Target: a mean nearest-neighbour distance of 2.0236 Å for ZrTiPb2O6 (I4mm), within 0.0010 Å. Setting varied: biaxial strain in the (001) plane. Method: r2SCAN in GPAW. Values are available at -2.4, -1.6, -0.8 and 0 %. Other settings have no entries.

The search begins at 0 %, with a result of 2.0403 Å. The value so far is too high. Since stretching a crystal usually moves its atoms apart, the next run uses -0.8 %. It gives 2.0316 Å. Drawing a straight line through the last two results puts the target near -1.54 %. The closest setting we can use is -1.6 %. The result is 2.0233 Å. This is within the tolerance. The search ends here.